## Which of the crystals that contain sodium has the required bulk modulus?

We are given 13 crystals that contain sodium and wish to find one whose bulk modulus lies within 2.0 GPa of 98.8 GPa. The bulk modulus is computed for a single candidate at a time, with PBEsol in VASP.

From earlier calculations, the volume per atom of each candidate is already known, as listed below.

```
candidate      structure  volume per atom (Å³)
NaInCd2Se4         I-42m                  29.2
NaLiSe      half-Heusler                  22.1
KNa3O2             Pn-3m                  16.3
Na2Zn2SiSe          P4mm                  20.4
NaGa2TlTe4          I422                  28.5
NaHgSb          P6_3/mmc                  28.6
Na2AgI3            P-3m1                  30.6
NaZnP             P4/nmm                  18.3
NaHgP             P6_3mc                  25.3
Na2BeSnSe4         I-42m                  26.1
NaAu2N            P4/mmm                  20.9
BaNaSrClO6         F-43m                  12.3
K3NaTeSeO6            P3                  17.7
```

In earlier results for crystals that contain sodium, those with a larger volume per atom have mostly had a lower bulk modulus, so we choose candidates with this in mind.

We begin with NaGa2TlTe4, and its bulk modulus is found to be 27.4 GPa.

To bring the value up, we move to BaNaSrClO6, whose volume per atom of 12.3 Å³ is smaller. Its result is 98.3 GPa.

With this result we have found the crystal sought, and the search ends.